Using CP2K 2026.2 with PBE, we go through 9 crystals of three elements, one at a time, to find a mean nearest-neighbour distance of 3.145 Å within 0.040 Å. We already have the mean atomic mass for all candidates, as listed below.

\begin{tabular}{lr}
\hline
candidate & mean atomic mass (u) \\
\hline
Ga3ClO4 (P4/mmm) & 39 \\
ZrHfS4 (Imma) & 66 \\
LuGa2Pd (Cmmm) & 105 \\
Sn2TeSe (P4/mmm) & 111 \\
K3ScI6 (Fm-3m) & 92 \\
NbVN2 (Pmmn) & 43 \\
HfSi4C5 (I-4) & 35 \\
Li3Al2Bi2 (C2/m) & 70 \\
ZrSiS (P4/nmm) & 50 \\
\hline
\end{tabular}

Earlier results give us a hint for crystals of three elements. Those whose mean atomic mass is higher mostly have a mean nearest-neighbour distance that is larger, so we pick candidates with that in mind.

We start with LuGa2Pd, whose mean nearest-neighbour distance comes out as 2.646 Å.

Too low. We move to Sn2TeSe, whose mean atomic mass is higher at 111 u, and get 3.134 Å.

This is close enough, so the search ends with this crystal after two runs.